Which pressure gives KLiTe2 (P6_3/mmc) the wanted density

PW91 calculations in SIESTA 5.4.2 are used to find the pressure that gives KLiTe2 (P6_3/mmc) a density of 4.4 g/cm³. A result within 0.1 g/cm³ counts as a match. Runs are available only at 0, 1.5, 3 and 6 GPa.

First run: 3.5 g/cm³ at 0 GPa. So far the result is too low. Since pressure raises the density, the search moves to 1.5 GPa. The value there is 3.8 g/cm³.

Not far enough yet. The next setting is 6 GPa, further in the same direction. It gives 4.4 g/cm³. This is within the tolerance of the target. The search ends.